Which of 12 crystals that contain germanium has a minimum direct gap of 1.4 eV, within 0.1 eV, is determined by calculating the minimum direct gap for one candidate at a time with LDA in GPAW. The calculations were performed on structures relaxed in advance with PBEsol.

Known values of mean atomic mass for all candidates are given in the following table.

| candidate | mean atomic mass (u) |
|---|---|
| SiGePb2O8 (P3) | 54 |
| Si2GeN4 (Pm) | 26 |
| Ge2SnO6 (C222) | 40 |
| SiGeO4 (I4_1md) | 27 |
| Zr2SiGeO8 (P3) | 34 |
| SiGe (R-3m) | 50 |
| Si3GeO8 (Cmmm) | 24 |
| GePb2Te3 (P3m1) | 145 |
| Si3Ge3N8 (Cc) | 30 |
| GeSn2N4 (Pm) | 52 |
| HfGe3O8 (P2/m) | 44 |
| Si3Ge (P-4m2) | 39 |

Among crystals that contain germanium, a higher mean atomic mass has mostly gone with a smaller minimum direct gap in earlier results. The choice of candidate is guided by this. For SiGeO4, the first candidate, a minimum direct gap of 2.9 eV is obtained. A higher mean atomic mass is sought because the last value is too high. The candidate SiGePb2O8 (54 u) is taken and gives 1.3 eV. This crystal is therefore the one sought, and the search ends after two runs.